The aim is to identify which of 12 crystals of space group R3m has a maximum zone-centre phonon frequency without LO shift of 990.35 cm⁻¹ within 20.00 cm⁻¹. Candidates are calculated one after another with MACE-MPA-0 in MACE. Earlier calculations provide the mean nearest-neighbour distance for each candidate. These values are collected below.

| candidate | mean nearest-neighbour distance (Å) |
|---|---|
| GaAlP2 | 2.380 |
| In5P4N | 2.455 |
| LuYBiSb | 3.083 |
| Al5AsP3N | 2.244 |
| V2Ga2CoRe3 | 2.549 |
| CdCuO2 | 2.041 |
| BePbS2 | 2.311 |
| MgScGaO4 | 1.992 |
| AlNiCu2 | 2.492 |
| B7Sb3P4 | 2.045 |
| CeGa3B3 | 1.988 |
| AlBAs2 | 2.204 |

For crystals of space group R3m, it is known from earlier results that a larger mean nearest-neighbour distance is mostly accompanied by a lower maximum zone-centre phonon frequency without LO shift. This trend is used to select the next candidate.

The search starts with GaAlP2, which gives 417.22 cm⁻¹.

This result is below the target, so a crystal with a smaller mean nearest-neighbour distance is taken next: CeGa3B3, whose mean nearest-neighbour distance is 1.988 Å. It gives 997.08 cm⁻¹.

The target is thereby met within the tolerance, and this crystal is taken as the one looked for.